Calculations with PBE0@PBE in GPAW, one candidate at a time, are used to find which of 11 crystals with the rock-salt structure has a band gap of 3.4 eV, within 0.2 eV. A relaxation with r2SCAN preceded these calculations and provided the crystal structures.

For each candidate, the mean atomic mass is known in advance. It is listed here.

```
candidate,mean atomic mass (u)
NaBr,51.45
PbS,119.63
SrO,51.81
CaSe,59.52
NaCl,29.22
MgSe,51.64
LiF,12.97
SrTe,107.61
LiI,66.92
BaS,84.70
MgTe,75.95
```

We can be guided by a trend seen before in crystals with the rock-salt structure: those with a higher mean atomic mass mostly have a smaller band gap.

A calculation for BaS comes first and yields 3.8 eV. We are above the target, so we move to SrTe, with a higher mean atomic mass of 107.61 u. Its result is 3.2 eV. The result fits the target of 3.4 eV, so this is the crystal we wanted. In all, the search took two runs.